The question here is at which biaxial strain in the (001) plane the mean nearest-neighbour distance of Al2GaIn2P5 (Cm) reaches 2.4071 Å, within 0.0020 Å. We answer it with PBE calculations in VASP. The available settings are limited to -3, -2, -1 and 0 %.

The first run, at 0 %, gives 2.4215 Å.

Our current value is too high, and stretching a crystal usually moves its atoms apart. The search therefore moves to −2 %, which gives 2.4008 Å.

The last two runs, joined by a straight line, put the target at roughly −1.4 %. At −1 %, the closest setting to that, the result is 2.4117 Å.

No setting reaches the target. The settings −2 % and −1 % are neighbours, and the target of 2.4071 Å lies between their results, but neither result is within the tolerance. The closer one is −1 %, with 2.4117 Å. A straight line between the two results would reach the target at about −1.4 %.